Using PBEsol in Quantum ESPRESSO, we calculate the bulk modulus of 11 crystals of three elements one by one until we find a value within 7 GPa of 193 GPa.

Earlier calculations give the following values of mean nearest-neighbour distance for the candidates:

```
candidate,mean nearest-neighbour distance (Å)
NaPbO2 (P4/mmm),2.27
Ba2CaF6 (P-3m1),2.48
CaZn3O4 (R-3m),2.18
TaNbN (P3m1),2.15
Cs3KCl4 (Pm-3m),3.39
Na2PtH4 (I4/mmm),1.89
Al3SbAs2 (Imm2),2.49
SrZn2N2 (P-3m1),2.21
Mg3ZnSe4 (P-43m),2.50
LiTaO3 (P6_322),2.00
Mg4SiPb (P4/mmm),2.81
```

Earlier results for crystals of three elements show that those with a larger mean nearest-neighbour distance mostly have a lower bulk modulus. We use this to guide the choice of the next candidate.

Starting with Cs3KCl4, we obtain 15 GPa.

That is below the target, so the next candidate should have a smaller mean nearest-neighbour distance: Ba2CaF6, whose mean nearest-neighbour distance is 2.48 Å. It gives 66 GPa.

To bring the value up toward the target, we try a smaller mean nearest-neighbour distance. LiTaO3, at 2.00 Å, gives 192 GPa.

This is close enough to the target, and the search among the candidates ends here after three runs.